### Na2Te (antifluorite): finding the pressure that gives a chosen volume per atom

The aim here is to find the pressure that gives Na2Te (antifluorite) a volume per atom of 26.4 Å³, within 0.3 Å³. I ran the calculations with AM05 in SIESTA 5.4.2. The available settings are 0, 2, 4 and 6 GPa. No runs are possible between or beyond these values.

I started at 0 GPa, which gave 32.4 Å³. The value so far is too high. Since pressure lowers the volume per atom, I moved to 4 GPa, which gave 28.0 Å³. The last two runs put the target at about 5.5 GPa on a straight line. At 6 GPa, the nearest available setting, I got 26.5 Å³. Since this lies within the tolerance, no further runs were needed. The search took three runs in total.